### Step by step: choosing the pressure for a wanted change in volume per atom in Ti3SbO2 (P-3m1)

The task was to find the pressure that brought the change in volume per atom of Ti3SbO2 (P-3m1) to −5.975 %, within 0.200 %. Each run was an r2SCAN+SOC calculation done in the unnamed code. We could only run calculations at 3, 6, 9 and 12 GPa, so we limited the search to these settings.

At 9 GPa, the first calculation gave −4.681 %. The result was too high. With only one point we could not know which way to go, so a second run at 12 GPa followed. It gave −6.002 %. This met the target of −5.975 % within the tolerance, so we stopped.